## Tuning the mean nearest-neighbour distance of MgZnSnO4 (Imma) by pressure

For MgZnSnO4 (Imma) I looked for the pressure that gives a mean nearest-neighbour distance of 2.0203 Å, accepting a deviation of up to 0.0010 Å. The calculations were done with rigid-ion Morse in LAMMPS. My runs are limited to 0, 1.5, 3 and 6 GPa.

A first calculation at 0 GPa yields 2.0265 Å. Status: the value is too high. From physics, pressure usually brings the atoms closer together. I therefore ran 3 GPa next, which returned 2.0138 Å.

A straight line through the last two runs reaches the target at about 1.5 GPa. The nearest available setting is 1.5 GPa, which gives 2.0199 Å. That is within tolerance, so I stopped there.

Below is a summary of each run mentioned so far, kept in the order they were made.

| pressure (GPa) | mean nearest-neighbour distance (Å) |
|---|---|
| 0 | 2.0265 |
| 3 | 2.0138 |
| 1.5 | 2.0199 |